We look for a volume per atom of 14.197 Å³, within 0.500 Å³, among 9 crystals of space group Imm2. The volume per atom is calculated with SevenNet-l3i5 in SevenNet 0.13.0, one candidate at a time. Each candidate comes with a known mean atomic mass, listed here:

| candidate | mean atomic mass (u) |
|---|---|
| Cd7Te2Se2S3 | 93 |
| SrCaNb2O6 | 41 |
| ScAl2GaO6 | 26 |
| Zn5TeSe2S2 | 68 |
| YSc2AlInN5 | 39 |
| FeCoNiSi6 | 38 |
| Pd3Rh5W | 113 |
| Zr3Mn3Ir3Si2Ge | 95 |
| ZrSi2Ge2C | 51 |

We can lean on earlier results for crystals of space group Imm2. In those, crystals with a higher mean atomic mass mostly had a larger volume per atom. The choice follows this trend. We start with Cd7Te2Se2S3. The result is 29.846 Å³. We are above the target. So we look for a lower mean atomic mass. ScAl2GaO6, at 26 u, gives 9.610 Å³. From the last two results, a straight line points to a mean atomic mass of roughly 41 u. We take SrCaNb2O6, with 41 u, as the closest. It gives 13.193 Å³. That is too low. So next we pick a crystal with a higher mean atomic mass: ZrSi2Ge2C, at 51 u. It gives 18.824 Å³. After four runs, the search stops here without a match. The results so far, read together with the rule that guided the search, put the wanted mean atomic mass between 41 u and 51 u. None of the untried candidates falls in that range. The closest result was for SrCaNb2O6, at 13.193 Å³.